The aim is to identify, from 12 crystals of three elements, a crystal whose Debye temperature equals 607 K with a tolerance of 10 K. Candidates are calculated one after another with PET-OMat-S in UPET. The table below lists the previously known mean atomic mass of each candidate.

| candidate | structure | mean atomic mass (u) |
|---|---|---|
| Ta2VOs | Heusler | 151 |
| Ti2NiW | P4/mmm | 85 |
| AlMo4Se8 | F-43m | 80 |
| Ti2SiC | R-3m | 34 |
| La3ScBr3 | Pm-3m | 100 |
| Au3PS3 | R3c | 103 |
| FeCoPd2 | P4/mmm | 82 |
| Al3NiPt | P3m1 | 67 |
| CoCu2Ag | P2/m | 73 |
| TaNb3P4 | Pmm2 | 73 |
| TaNbP4 | Cm | 66 |
| MnCoSb6 | C2/m | 106 |

Earlier results for crystals of three elements indicate that those with a higher mean atomic mass mostly have a lower Debye temperature, and this trend guides the choice of candidates. Al3NiPt is calculated first and gives 431 K. As this falls short of the target, a crystal with a lower mean atomic mass is chosen next: Ti2SiC, with 34 u, which gives 614 K. This crystal thus satisfies the target, and the search ends after two runs in total.